### Crystals that contain iron with a given formation energy

Which of 11 crystals that contain iron has a formation energy of -0.42 eV/atom, within 0.08 eV/atom? The formation energy is calculated for one candidate at a time with PBE in VASP 6.6.1.

Earlier calculations give the following mean nearest-neighbour distances for the candidates.

| candidate | structure | mean nearest-neighbour distance (Å) |
|---|---|---|
| CaFeO2 | P4/mmm | 2.0754 |
| FePd | NiAs type | 2.6812 |
| Fe9CoPt2 | P4/mmm | 2.5175 |
| TaFeO4 | I-4m2 | 1.9870 |
| FeCoB2 | P2_1/m | 1.9587 |
| Fe9PdPt2 | P4/mmm | 2.6328 |
| Fe4Pd | R-3m | 2.4724 |
| TiFe6Si6 | P6/mmm | 2.4006 |
| Fe3Pd | C2/m | 2.4662 |
| Fe2CoNi | Pmmm | 2.5091 |
| MnFeCo2 | Immm | 2.4451 |

Earlier results for crystals that contain iron show that those with a larger mean nearest-neighbour distance mostly have a higher formation energy, which guides the choice of candidates. The first candidate, CaFeO2, gives a formation energy of -2.01 eV/atom. Since the value is too low, Fe9CoPt2 follows, with its larger mean nearest-neighbour distance of 2.5175 Å. The result is -0.06 eV/atom. The last two results, joined by a straight line, point to a mean nearest-neighbour distance near 2.4359 Å. Among those left, MnFeCo2 at 2.4451 Å is closest, and it gives 0.06 eV/atom. With MnFeCo2 the result moved away from the target, so mean nearest-neighbour distance is an imperfect guide. To lower the result, TiFe6Si6, with a smaller mean nearest-neighbour distance of 2.4006 Å, is calculated next: -0.47 eV/atom. The search ends here, as this crystal fulfils the requirement.